At which strain along [100] under uniaxial stress does SiO2 (rutile) attain a uniaxial stress of -1.61 GPa (tolerance 0.30 GPa)? This is addressed with PBE calculations performed in VASP. Calculations are available only at the following settings: -1, -0.5, +0.5 and +1 %.

Starting at +1 %, the calculation returns 3.00 GPa. The result so far is too high. Given that more stretching needs more tensile stress, +0.5 % is chosen next and yields 1.51 GPa.

Taking the last two results as linear gives about -0.55 % for the target. The nearest available setting is -0.5 %, with -1.53 GPa. This meets the target of -1.61 GPa within tolerance, and the search stops.